**Adjusting pressure to reach a target volume per atom for GaN (wurtzite)**

Using PBEsol in VASP 6.6.1, I search for the pressure that gives GaN (wurtzite) a volume per atom of 10.861 Å³, with a tolerance of 0.030 Å³. Runs are possible at 0, 3, 6, 9 and 12 GPa, and at no settings outside this list.

I start at 12 GPa, which gives 10.738 Å³. The value so far is too low. Since pressure lowers the volume per atom, I moved to 9 GPa, which gave 10.876 Å³.

This result is close enough to the target of 10.861 Å³, and I end the search after two runs. By interpolation between runs, the setting for exactly 10.861 Å³ is about 9.33 GPa.